Sought: a crystal among 8 crystals that contain tellurium whose band gap is 2.2 eV, within 0.1 eV. The band gap is obtained with PBE+D3(BJ) in VASP 6.6.1, for one candidate at a time. The crystal structures had been relaxed with PBE before these calculations. The following table gives the known mean atomic mass of each candidate.

```
candidate         mean atomic mass (u)
GeSnTe4 (Cmmm)                  116.96
Be4CdTe4S (Imm2)                 69.09
AlCuTe2 (I-42d)                  86.43
CdHg4Te4S (Imm2)                145.72
Zn3Cd5Te8 (Cm)                  111.19
Zn4CdTe4S (Imm2)                 91.64
GaCuTe2 (I-42d)                  97.12
HgPbTe2 (P-4m2)                 165.75
```

The choice was guided by earlier results for crystals that contain tellurium, in which the band gap is mostly smaller where the mean atomic mass is higher. The first candidate is CdHg4Te4S, and its band gap comes out as 0.0 eV. With the result too low, Be4CdTe4S is taken next, as its mean atomic mass of 69.09 u is lower. It gives 2.1 eV. The target 2.2 eV is thereby met, so this crystal was taken as the one looked for.